**Finding the share of Ga replaced by In at which GaAlN2 (P3m1) reaches a target band gap**

Target: a band gap of 2.0 eV for GaAlN2 (P3m1), with a tolerance of 0.1 eV. We vary the share of Ga replaced by In and calculate each case with r2SCAN in VASP. The available runs are at 0, 33.3, 66.7 and 100 % only.

Starting from 0 %, we obtain 3.4 eV. The first run used an end of the available range and gave a value above the target. Only settings on one side remain, so 66.7 % is run next. It gives 2.0 eV. This is close enough to 2.0 eV, within the tolerance. The search ends after two runs.